### The band gap of crystals of four elements: locating a crystal with a wanted value

Among 14 crystals of four elements, the one with a band gap of 0.931 eV is to be found, to within 0.100 eV. The candidates are calculated one at a time in GPAW with PBE+D3(BJ). The crystal structures used here had been relaxed beforehand with a different method, PBEsol. Each candidate has a known mean atomic mass, and these values are listed in the following table.

| candidate | structure | mean atomic mass (u) |
|---|---|---|
| CaZn2BiSb | Pmmm | 100.3 |
| MgZnAsF | P3m1 | 45.9 |
| MgCdTeS | P3m1 | 74.1 |
| AlGaIn2O6 | P-6m2 | 42.2 |
| Mg6SbAs2P | Fmm2 | 44.8 |
| MgZnCd2Se4 | P3m1 | 78.8 |
| Ga2SbAsP2 | Imm2 | 66.3 |
| Zn3Bi2S2Cl8 | C2/m | 64.1 |
| AlGaInN3 | Cc | 42.3 |
| RbSn2PCl6 | P4/mmm | 56.7 |
| AlGaIn2S6 | P-6m2 | 51.9 |
| MgZnGe2O6 | R3 | 33.1 |
| Si6GeSnO16 | C2/m | 25.7 |
| Na2ZnSnO4 | P1 | 36.8 |

Among crystals of four elements, a higher mean atomic mass has mostly been found together with a smaller band gap in earlier results. The search is guided by this rule. First, MgZnAsF is calculated, and a value of 0.527 eV is found. The value is too low. The next candidate is therefore Na2ZnSnO4, whose mean atomic mass of 36.8 u is lower, and 1.483 eV is found for it. A straight line through the last two results puts the target at a mean atomic mass of about 42.1 u. Of the remaining candidates, AlGaIn2O6 comes nearest, with 42.2 u, and gives 1.827 eV. With AlGaIn2O6, the search has moved away from the target, contrary to the rule of thumb. Mean atomic mass is thus only a rough guide, and further candidates are tried. A higher mean atomic mass should bring the value down, so Mg6SbAs2P is chosen, with 44.8 u. Its result is 0.871 eV. This result lies within the tolerance, and the search among the crystals is stopped here after four runs.